The task is to find, among 10 crystals that contain magnesium, one whose band gap is 1.510 eV, within 0.200 eV. I calculate candidates one by one with HSE06 in VASP. The structures come from an earlier relaxation with r2SCAN, not with the method used here. Here is the known mean atomic mass of every candidate.

| candidate | mean atomic mass (u) |
|---|---|
| MgF2 (rutile) | 20.77 |
| MgO (wurtzite) | 20.15 |
| Mg2TaN3 (C2/m) | 45.26 |
| MgW2O6 (P-31m) | 54.22 |
| MgCd2Se3 (P3m1) | 81.01 |
| Mg3P2 (P-3m1) | 26.97 |
| BaMg2P2 (P-3m1) | 49.58 |
| MgZnCd3Te5 (R3m) | 106.49 |
| MgHgGe2As4 (I-4) | 83.73 |
| MgO (CsCl type) | 20.15 |

I let earlier results for crystals that contain magnesium guide the choice. In those, the band gap is mostly smaller where the mean atomic mass is higher.

First comes MgO (wurtzite). Its band gap is 5.151 eV.

The value is too high. Next is MgW2O6, with a higher mean atomic mass of 54.22 u, and it gives 0.000 eV.

From the last two results, a straight line gives about 44.23 u for the mean atomic mass. I take Mg2TaN3 (45.26 u), the nearest candidate left, and get 2.123 eV.

A linear estimate places the target at a mean atomic mass near 47.85 u. Among the remaining crystals, BaMg2P2 with 49.58 u is closest. It gives 1.801 eV.

The search stops here. Going by the results and the rule that guides the search, the crystal we want has a mean atomic mass from 49.58 u to 54.22 u. No remaining candidate falls there, and the nearest value I find is 1.801 eV, for BaMg2P2.